Which of these 8 crystals that contain indium has an elastic constant C44 of 23.3 GPa, within 2.0 GPa? I calculated the elastic constant C44 with RPBE in SIESTA, one candidate at a time. Earlier calculations already give the formation energy for all candidates. Here they are:

| candidate | formation energy (eV/atom) |
|---|---|
| Sc3InN4 (P4/mmm) | -1.360 |
| GaInCu2O4 (P-3m1) | -1.113 |
| Sr3In (Fm-3m) | -0.247 |
| AlGaInP3 (P3m1) | -0.407 |
| SrLa2In (Heusler) | -0.151 |
| Li3GaIn (R3m) | -0.293 |
| Sr2LaIn (Heusler) | -0.047 |
| ScInO3 (R32) | -2.403 |

In earlier results for crystals that contain indium, the elastic constant C44 is mostly lower when the formation energy is higher. This trend guides the choice.

1. For Sr3In, the first one I calculated, the elastic constant C44 is 12.9 GPa.
2. Below the target, so I went to a lower formation energy. AlGaInP3 (-0.407 eV/atom) gives 35.5 GPa.
3. The linear estimate from the last two points gives a formation energy of about -0.321 eV/atom. Of the remaining crystals, Li3GaIn comes closest at -0.293 eV/atom, with 21.4 GPa.

That is close enough to 23.3 GPa, so the search ends with this crystal.